The aim was to find the pressure at which Ge4TeSe3 (R3m) has a lattice parameter c of 9.750 Å, to within 0.030 Å, using MS2 calculations in GPAW 26.7.0. The available runs are restricted to 0, 2, 4 and 8 GPa, and intermediate settings were not computed.

The search began at 0 GPa, where the value is 10.123 Å.

Given that pressure usually shortens the lattice parameters, a value that is too high points toward 2 GPa, and the run there gave 9.899 Å.

A linear estimate from the last two runs points to about 3.3 GPa. We used 4 GPa, as near to this as possible, and found 9.733 Å.

The result falls within the tolerance, so no further runs are needed. In total the search took three runs.